We determine the biaxial strain in the (0001) plane at which the density of Al2GaAs2P (P3m1) reaches 3.929 g/cm³ to within 0.010 g/cm³, using PBEsol calculations performed with VASP 6.6.1. In the present work, only the settings -3.6, -2.4, -1.2 and 0 % were accessible to calculation.

The first run, at 0 %, gives 3.834 g/cm³. The value obtained so far is too low. Since stretching a crystal usually lowers its density, the next run used -1.2 %, which gave 3.902 g/cm³. The change was in the correct direction yet insufficient. Continuing to -2.4 % yields 3.973 g/cm³. Results for the neighbouring settings -2.4 % and -1.2 % lie on either side of the target of 3.929 g/cm³, and neither is within the tolerance. The best available setting is thus -1.2 %, which gives 3.902 g/cm³. Interpolating linearly between the two results yields an estimate of about -1.7 %.

For reference, the complete sequence of runs is given in the following table.

```
strain (%)  density (g/cm³)
0                     3.834
-1.2                  3.902
-2.4                  3.973
```